## Search among crystals that contain nitrogen for a target minimum direct gap

To find which of 13 crystals that contain nitrogen reaches a minimum direct gap of 0.426 eV within 0.090 eV, we ran PBEsol calculations in FLEUR, one candidate at a time. Structure relaxation had been done in advance, with LDA. We used the known mean atomic mass of the candidates, listed here.

```
candidate   structure  mean atomic mass (u)
Y6ScInN8         C2/m                 50.33
ScInN2           P3m1                 46.95
ScInN2           R-3m                 46.95
In3BN4           P3m1                 51.41
YGaBiN3          P3m1                 68.27
Y6GaInN8         C2/m                 51.88
LuYGaN3          P3m1                 62.60
Y6AlInN8         C2/m                 49.21
AlN              Pa-3                 20.49
ScGaN2           R-3m                 35.67
YSc3In2N6        C2/m                 44.79
GaInN2           P3m1                 53.14
Sc3AlIn2N6       C2/m                 39.63
```

For crystals that contain nitrogen, earlier results indicated that the minimum direct gap is mostly smaller where the mean atomic mass is higher. The choice was guided by this.

First calculated was YSc3In2N6, with a minimum direct gap of 0.611 eV. Since the result was too high, we chose ScInN2 (P3m1), with a higher mean atomic mass (46.95 u). Its result was 1.540 eV. The result of ScInN2 (P3m1) moved away from the target despite its mean atomic mass, so the rule of thumb did not hold here. We continued. Since the result was too high, we chose LuYGaN3, with a higher mean atomic mass (62.60 u). Its result was 1.644 eV. This went the wrong way for LuYGaN3, contrary to the rule of thumb. Clearly the mean atomic mass did not account for everything, and the search continued. Since the result was too high, we chose YGaBiN3, with a higher mean atomic mass (68.27 u). Its result was 0.432 eV. This crystal met 0.426 eV, which ended the search after four runs.